At which strain along [100] under uniaxial stress does the mean nearest-neighbour distance of Fe3Ni5PdPt3 (Pm) come to 2.545 Å, within 0.001 Å? This is determined with PET-OMat-S in UPET. Calculations are available for 0, +0.5, +1 and +1.5 % only.

Starting at +0.5 %, a value of 2.538 Å is obtained. So far the value is too low. +1 % is tried next, since stretching a crystal usually moves its atoms apart. It gives 2.541 Å. A linear estimate from the last two runs places the target at about +1.67 %, so the nearest available setting, +1.5 %, is used. It gives 2.544 Å. The target is thus met within the tolerance after three runs.